## The maximum zone-centre phonon frequency without LO shift of crystals that contain scandium and the selection of a candidate

Calculations with SevenNet-l3i5 in SevenNet were made one candidate at a time to find which of 13 crystals that contain scandium had a maximum zone-centre phonon frequency without LO shift of 660.1 cm⁻¹, with a tolerance of 20.0 cm⁻¹.

The volume per atom of each candidate was known from earlier calculations and is listed in the following table.

| candidate | structure | volume per atom (Å³) |
|---|---|---|
| ScPb2BiO6 | Amm2 | 15.373 |
| Sc3In2N5 | C2/m | 12.205 |
| ScAl5N6 | R3 | 11.195 |
| ScAlP2 | P4/mmm | 17.642 |
| ScAlInN3 | C2/m | 11.202 |
| RbScRu2O6 | P4/mmm | 12.034 |
| LaSc2BiO6 | I-42m | 13.414 |
| BaSc2ZrO6 | R32 | 13.593 |
| Sc3ZnO | Pm-3m | 16.845 |
| Sc3Ti2N3O4 | I-4m2 | 11.430 |
| La2ScAlO6 | R-3 | 12.340 |
| Sc2TiAlO6 | Fm-3m | 10.582 |
| ScNi2 | cubic Laves | 13.677 |

In choosing among the candidates, use was made of earlier results for crystals that contain scandium: those with a larger volume per atom had mostly shown a lower maximum zone-centre phonon frequency without LO shift.

A first calculation, for ScNi2, gave a maximum zone-centre phonon frequency without LO shift of 306.4 cm⁻¹.

The result fell short of the target, and a candidate with a smaller volume per atom was chosen, Sc2TiAlO6 at 10.582 Å³. This gave 884.7 cm⁻¹.

A straight line through the last two results put the target at a volume per atom of about 11.784 Å³. Of the candidates left, RbScRu2O6 came nearest, at 12.034 Å³, and it gave 838.7 cm⁻¹.

Since the result was too high, the search moved to BaSc2ZrO6, a crystal with a larger volume per atom of 13.593 Å³. Its value was 698.0 cm⁻¹.

The search ended without a match. Taken together with the rule that had guided it, the results indicated that the desired crystal would have its volume per atom between 13.593 Å³ and 13.677 Å³, yet none of the candidates still untried fell within that range. The nearest value obtained was that of BaSc2ZrO6, at 698.0 cm⁻¹.